Biaxial strain in the (0001) plane as a control parameter for the density of Pb5Se2S3 (R-3m)

At which biaxial strain in the (0001) plane does the density of Pb5Se2S3 (R-3m) come to 7.84 g/cm³, within 0.01 g/cm³? This is determined from PBEsol calculations carried out in Quantum ESPRESSO. Runs can be performed at 0, +1.5, +3 and +4.5 % and at no other settings.

Starting at +1.5 %, the calculation returns 7.93 g/cm³. The current value is too high. It is known that stretching a crystal usually lowers its density. The search therefore moves to +4.5 %, which yields 7.76 g/cm³. Linear estimation from the last two results places the target near +3.1 %. The closest setting available is +3 %, where the value is 7.84 g/cm³. With this result inside the tolerance, the search ends.

The following table collects all runs described above, in chronological order.

```
strain (%)  density (g/cm³)
1.5                    7.93
4.5                    7.76
3                      7.84
```